A sequence of runs with vdW-DF-cx in SIESTA is carried out to identify the share of Ni replaced by Pt at which the density of states near the Fermi level of YNi5 (P6/mmm) equals 0.808 states/eV per atom within 0.020 states/eV per atom. Prior to these calculations, the structures were relaxed with PBEsol. The settings considered here are restricted to 0, 60, 80 and 100 %.

A first calculation at 100 % gives 0.668 states/eV per atom. The first calculation used the setting at one end of the range and gave a value below the target. The search was accordingly restricted to the remaining side, where 60 % yielded 0.938 states/eV per atom. From a straight line through the two most recent results, the target is expected at about 79 %. The run is made at 80 %, the nearest available setting, and gives 0.801 states/eV per atom. With this value, the target of 0.808 states/eV per atom is met within the tolerance, so the search was ended after three runs.

The following table gathers every run reported here, in order of execution.

| share replaced (%) | DOS within 0.4 eV of the Fermi level (states/eV per atom) |
|---|---|
| 100 | 0.668 |
| 60 | 0.938 |
| 80 | 0.801 |